Among 9 crystals of space group R-3m that contain copper, one is sought whose degree of spin polarisation near the Fermi level equals 60 % within 1 %. The candidates are calculated one after the other with PBEsol in FLEUR. The candidates are listed below together with their known mean atomic mass.

\begin{tabular}{lr}
\hline
candidate & mean atomic mass (u) \\
\hline
Ti4FeCuIr2 & 87 \\
CoCuW4 & 143 \\
CoCu & 61 \\
In2FeCu4W & 90 \\
Co2Cu3 & 62 \\
CrIn2FeCu4 & 74 \\
In2FeCu4Mo & 79 \\
Co3Cu4 & 62 \\
CoNi2Cu2 & 61 \\
\hline
\end{tabular}

The choice is guided by earlier results for crystals of space group R-3m that contain copper: where the mean atomic mass is higher, the degree of spin polarisation near the Fermi level mostly takes a smaller value.

The first candidate is In2FeCu4Mo, whose degree of spin polarisation near the Fermi level comes out as 26 %. The value is too low. Taking CoCu next, whose mean atomic mass is 61 u and thus lower, gives 65 %. As the value exceeds the target, the next candidate should have a higher mean atomic mass. This is Co2Cu3, at 62 u, which gives 60 %. Co2Cu3 meets the target with 60 %, after three runs in total.